Task: find the pressure at which the density of LiZnSb (P6_3mc) reaches 5.36 g/cm³, within 0.03 g/cm³. Calculations with MACE-MPA-0 in MACE answer this. The answer must come from runs at 0, 1.5, 3 and 6 GPa, since these are the only settings that can be computed.

Starting at 0 GPa gives 5.20 g/cm³. The value is too low. Since pressure raises the density, the next run uses 1.5 GPa, which gives 5.36 g/cm³. The result lies within the tolerance, and no further runs are needed.